The aim is to find the share of Zn replaced by Mg at which ZnTe (zinc blende) has an effective electron mass of 0.13 mₑ, to within 0.01 mₑ. The runs use PBE in VASP. The settings available for the runs are 0, 25, 50, 75 and 100 %, and no others.

At 0 %, the first result is 0.08 mₑ. The value from the first run, made at the extreme setting, is too low. With only one direction left, we take 25 % next. The result is 0.10 mₑ. The step helped but was too small. A run further along, at 50 %, gives 0.13 mₑ. The result matches the target within the tolerance, so we stop here.